From 14 crystals of three elements, a crystal is to be identified whose shear modulus is 29.4 GPa, within 4.0 GPa. The shear modulus is obtained one candidate at a time from r2SCAN calculations in the unnamed code. Earlier calculations give the following values of volume per atom for the candidates.

```json
[
  {"candidate": "Pb4Te3Se (R3m)", "volume per atom (Å³)": 34.2},
  {"candidate": "Si7Ge4Pb (Cm)", "volume per atom (Å³)": 22.3},
  {"candidate": "Ga2AsP (Pmn2_1)", "volume per atom (Å³)": 21.4},
  {"candidate": "Ag3Br2Cl (P-3m1)", "volume per atom (Å³)": 23.2},
  {"candidate": "NbMoN (P3m1)", "volume per atom (Å³)": 13.0},
  {"candidate": "AlNiRh (P3m1)", "volume per atom (Å³)": 12.7},
  {"candidate": "PtWMo2 (P4/mmm)", "volume per atom (Å³)": 15.4},
  {"candidate": "BaNbS3 (P6_3/mmc)", "volume per atom (Å³)": 23.7},
  {"candidate": "Si4GeSn3 (P-43m)", "volume per atom (Å³)": 25.7},
  {"candidate": "NbW4Mo (C2/m)", "volume per atom (Å³)": 16.1},
  {"candidate": "AlNiCu (P3m1)", "volume per atom (Å³)": 12.0},
  {"candidate": "TaNbC2 (P-4m2)", "volume per atom (Å³)": 14.0},
  {"candidate": "Ga3InN4 (P3m1)", "volume per atom (Å³)": 12.4},
  {"candidate": "BaNbO3 (cubic perovskite)", "volume per atom (Å³)": 13.8}
]
```

Among crystals of three elements, the shear modulus has in earlier results mostly fallen as the volume per atom rises, and the search is guided accordingly.

The search begins with PtWMo2. Its shear modulus is calculated to be 122.7 GPa. Since the value is too high, a candidate with a larger volume per atom is chosen, namely Pb4Te3Se (34.2 Å³). The calculation gives 20.7 GPa. As the value falls short of the target, the next candidate should have a smaller volume per atom. This is Si4GeSn3, at 25.7 Å³, which gives 45.8 GPa. Since the required volume per atom should lie between 25.7 Å³ and 34.2 Å³, as the results and the guiding rule indicate, and since no untried candidate has a volume per atom in that interval, the search closes without a result. The closest value found was Pb4Te3Se's, 20.7 GPa.